## Screening crystals of space group Cm for a given Young's modulus

This section searches 15 crystals of space group Cm for one with a Young's modulus of 62 GPa within 3 GPa. Each candidate's Young's modulus is calculated in turn with PBE, using CP2K 2026.2. The candidates and their formation energy, as obtained in earlier calculations, are tabulated below.

| candidate | formation energy (eV/atom) |
|---|---|
| CuAgGeTe3 | −0.08 |
| Ge5Pb3 | 0.23 |
| AlGaIn2Sb4 | −0.14 |
| Pb6TeSe3S2 | −0.51 |
| Si4Ge5Sn | 0.05 |
| Ga3In2As2P3 | −0.33 |
| Si2Ge3Sn3 | 0.11 |
| Pb6Te2Se3S | −0.49 |
| Al3In2SbAs4 | −0.34 |
| Pb2SeS | −0.53 |
| Cs2Sn4Br5Cl5 | −1.27 |
| SiGe3Pb2 | 0.20 |
| SiGe | 0.02 |
| SiSnPb | 0.27 |
| CuAgGeS3 | −0.30 |

Among crystals of space group Cm, a higher formation energy has mostly gone with a higher Young's modulus in earlier results. This trend is used to choose which candidate to try. CuAgGeTe3 is taken first, and its Young's modulus is 42 GPa. The value falls short of the target, so the next candidate should have a higher formation energy. SiGe3Pb2, at 0.20 eV/atom, gives 64 GPa. With this the search is complete after two runs: this is the crystal required.